# Finding the biaxial strain in the (001) plane at which Sb3S3O2 (I4/mmm) reaches a target volume per atom

The aim is to find the biaxial strain in the (001) plane at which Sb3S3O2 (I4/mmm) has a volume per atom of 18.347 Å³, within 0.050 Å³. Each run is an r2SCAN+D3(BJ) calculation in VASP 6.6.1. Only the settings -4.5, -3, -1.5 and 0 % are available for runs.

The first run, at 0 %, gives 18.733 Å³. The current value is too high. Since stretching a crystal usually gives it more volume, the next run uses -3 %, which gives 18.035 Å³.

The last two results, joined by a straight line, reach the target at about -1.7 %. At -1.5 %, the nearest available setting, the result is 18.368 Å³. That meets the target of 18.347 Å³. Search complete.